Our question is simple to state: what share of Ta replaced by Mo brings the density of TaNb (CsCl type) to 9.61 g/cm³, to within 0.20 g/cm³? Calculations with PBEsol in Quantum ESPRESSO will tell us. Runs are available at 0, 33.3, 66.7 and 100 % and at no other settings.

A first calculation at 0 % yields 12.97 g/cm³.

The value from the first run, made at the end of the range, is too high. The remaining settings all lie on one side, so 66.7 % comes next. It yields 10.84 g/cm³.

That was a step the right way but too small. Going on to 100 % gives 9.64 g/cm³.

That result is close enough to 9.61 g/cm³, and we can stop.